**Screening crystals that contain vanadium by transverse speed of sound**

We search 12 crystals that contain vanadium for a transverse speed of sound of 2.07 km/s, allowing 0.10 km/s. One candidate at a time is calculated with PET-MAD-S 1.6 in UPET. The volume per atom of every candidate is already known from earlier calculations. The table lists these values.

| candidate | structure | volume per atom (Å³) |
|---|---|---|
| ZrV2 | cubic Laves | 16.73 |
| VW2Si4Ge2 | Fmmm | 13.65 |
| NbV8MoSi6 | I-42m | 13.45 |
| Zr4VC5 | R-3m | 12.26 |
| TiVC2 | P-4m2 | 12.28 |
| Nb3VN5 | Cm | 10.81 |
| Ta5VC6 | C2/m | 10.78 |
| TiVSi4 | Amm2 | 13.35 |
| V5Sn | Cmmm | 14.52 |
| TaVRe2 | P2/m | 15.07 |
| TaVSi2 | R-3m | 15.54 |
| VWGe4 | C2/m | 14.70 |

Guide for the search: in earlier results for crystals that contain vanadium, a larger volume per atom mostly came with a lower transverse speed of sound. We start with VWGe4 and obtain 3.66 km/s. Above the target: the next choice is ZrV2, with a larger volume per atom of 16.73 Å³, giving 2.16 km/s. That meets the tolerance. The search ends here after two runs.